# Finding the right biaxial strain in the (0001) plane for a chosen isotopically pure lattice thermal conductivity at 300 K in Al2O3 (R-3c)

The goal is an isotopically pure lattice thermal conductivity at 300 K of 34.0 W/(m K) for Al2O3 (R-3c), give or take 0.5 W/(m K). The question is what biaxial strain in the (0001) plane gets there. We use PBEsol calculations in Quantum ESPRESSO to find out. Runs were possible at a fixed set of settings only. These were 0, +0.8, +1.6 and +2.4 %.

We start at +0.8 %. The result is 30.2 W/(m K). This falls short of the target. A single run cannot show the trend, so we test 0 %. It gives 33.7 W/(m K). The target is reached, and the search ends after two runs.